**Candidates from crystals with the zinc-blende structure with a target volume per atom**

One candidate at a time, the volume per atom of 11 crystals with the zinc-blende structure is calculated with B3LYP in VASP 6.6.1 until one comes to 24.4 Å³, within 0.5 Å³.

The following table gives the known mean atomic mass of every candidate.

```
candidate  mean atomic mass (u)
GaN                        41.9
AuW                       190.4
BAs                        42.9
ZnS                        48.7
BeS                        20.5
ZnSe                       72.2
GaAs                       72.3
CuI                        95.2
HfN                        96.2
BN                         12.4
SiO                        22.0
```

The choice follows a trend seen in earlier results for crystals with the zinc-blende structure: where the mean atomic mass is higher, the volume per atom is mostly larger.

First calculated: SiO, at 15.8 Å³.

This is too low, so the next candidate has a higher mean atomic mass: GaAs, with 72.3 u. It gives 24.0 Å³.

The target value 24.4 Å³ is met by this crystal, and the search stops.